### Which of the crystals of space group Cmc2_1 reaches a given band gap

Which of 14 crystals of space group Cmc2_1 has a band gap of 2.2 eV, within 0.1 eV? This is answered by calculating the band gap of one candidate at a time, with PBE in GPAW. The geometries were not relaxed with the method used for the values here, but with PBEsol.

The search uses the mean atomic mass of each candidate, already known and given in this table.

\begin{tabular}{lr}
\hline
candidate & mean atomic mass (u) \\
\hline
Li2FeSe3 & 51.11 \\
YAl2N3 & 30.82 \\
AlGaInN3 & 42.26 \\
K2S3 & 34.88 \\
InB2N3 & 29.74 \\
TaAlO4 & 45.32 \\
AlIn2N3 & 49.77 \\
Cs2Se3 & 100.55 \\
La2Ti2O7 & 44.14 \\
Cs2VAgO4 & 61.08 \\
K2Se3 & 63.02 \\
Si2As2O & 44.40 \\
RbYCdAs2 & 87.33 \\
KYCdAs2 & 78.05 \\
\hline
\end{tabular}

Within crystals of space group Cmc2_1, previous results show an opposite trend between the two properties: as the mean atomic mass increases, the band gap mostly decreases. The next candidate is chosen with this in mind.

First, K2S3 is calculated. Its band gap is 1.3 eV.

Too low, so the next choice is InB2N3, whose mean atomic mass is lower (29.74 u). The result is 2.6 eV.

By a linear estimate from the last two results, the target corresponds to a mean atomic mass near 31.32 u. The closest remaining candidate is YAl2N3 (30.82 u), which yields 2.3 eV.

The search stops here, since this crystal is the one that was looked for.